This search looks for the pressure at which the lattice parameter c of TaNbN2 (Pmm2) hits 5.13 Å to within 0.01 Å, using revPBE as implemented in SIESTA 5.4.2. Only 0, 5, 10 and 15 GPa are available as settings for a run.

We start at 5 GPa and get 5.11 Å.

The value so far is too low. Since pressure usually shortens the lattice parameters, the next setting to try is 0 GPa, which gives 5.14 Å.

The result lies within the tolerance, and we stop the search at this point.

By interpolation between the runs, 5.13 Å exactly corresponds to about 1.67 GPa.